Searching films with (010) faces for a target minimum direct gap

We search 13 films with (010) faces for one with a minimum direct gap of 1.131 eV to within 0.100 eV, running r2SCAN calculations in the unnamed plane-wave code one candidate at a time. The table below lists the mean nearest-neighbour distance for every candidate, taken from earlier calculations.

| candidate | crystal structure | film | mean nearest-neighbour distance (Å) |
|---|---|---|---|
| Al6As5P(010) | Cm | 6.0 Å | 2.41 |
| Ag2SiTe3(010) | Cmc2_1 | 7.6 Å | 2.56 |
| ZnHg2Te3(010) | Imm2 | 20.0 Å | 2.71 |
| YS2(010) | C2/m | 6.4 Å | 2.48 |
| Pb7Se2S5(010) | C2/m | 8.5 Å | 2.75 |
| Li3Al2GaO6(010) | C2/m | 4.3 Å | 1.85 |
| AlGa3PN3(010) | Cm | 5.0 Å | 1.93 |
| Sc2TiSiO7(010) | Cm | 8.7 Å | 1.77 |
| AlBN2(010) | Pmc2_1 | 10.1 Å | 1.66 |
| Cs2CuAuO2(010) | C2/m | 11.6 Å | 2.22 |
| LaTaO4(010) | P2/c | 5.7 Å | 1.96 |
| TiZnO3(010) | Pna2_1 | 10.2 Å | 1.88 |
| SiGeO4(010) | Cmmm | 6.1 Å | 1.77 |

Earlier results give us a hint for films with (010) faces. Those whose mean nearest-neighbour distance is larger mostly have a minimum direct gap that is smaller, so we pick candidates with that in mind. Our first calculation is for SiGeO4(010), and it gives a minimum direct gap of 3.341 eV. That is too high, so the next candidate should have a larger mean nearest-neighbour distance: Al6As5P(010), with 2.41 Å. It gives 0.723 eV. Drawing a straight line through the two latest results suggests a mean nearest-neighbour distance of about 2.31 Å. The closest remaining candidate is Cs2CuAuO2(010) (2.22 Å), which gives 1.132 eV. This is close enough, so the search ends with this crystal after three runs.